## Choosing from rhenium-doped crystals by maximum gap near the Fermi level

The question is which of 9 rhenium-doped crystals has a maximum gap near the Fermi level of 1.8 eV, within 0.1 eV. The maximum gap near the Fermi level is calculated with HSE06 in the unnamed code, one candidate at a time.

The change in volume per atom for each candidate, from earlier calculations:

| candidate | crystal structure | defect | change in volume (%) |
|---|---|---|---|
| SnS2 | Fd-3m | Re-doped, cell of 24 atoms | -1.110 |
| SnS | Pnma | Re-doped, cell of 32 atoms | -0.998 |
| TaNO | C2/m | Re-doped, cell of 36 atoms | -0.201 |
| SiO2 | P4_2/mnm | Re-doped, cell of 48 atoms | 2.582 |
| ScTaO4 | P2/c | Re-doped, cell of 24 atoms | -0.320 |
| Cu2ZnSnSe4 | I-42m | Re-doped, cell of 40 atoms | -1.062 |
| InCuSe2 | I-42d | Re-doped, cell of 32 atoms | -1.679 |
| GeTe | R3m | Re-doped, cell of 54 atoms | -1.653 |
| Si3N4 | P31c | Re-doped, cell of 28 atoms | 3.063 |

Earlier results for rhenium-doped crystals show that those with a larger change in volume per atom mostly have a larger maximum gap near the Fermi level. I used this to choose the candidates.

For Re-doped SnS, the first candidate, the result is 0.5 eV. Too low. I moved to a larger change in volume per atom with Re-doped SiO2 (2.582 %), which gives 2.5 eV. Above the target. Re-doped TaNO has a smaller change in volume per atom, -0.201 %, and gives 1.9 eV. That meets the target of 1.8 eV, and the search stops after three runs.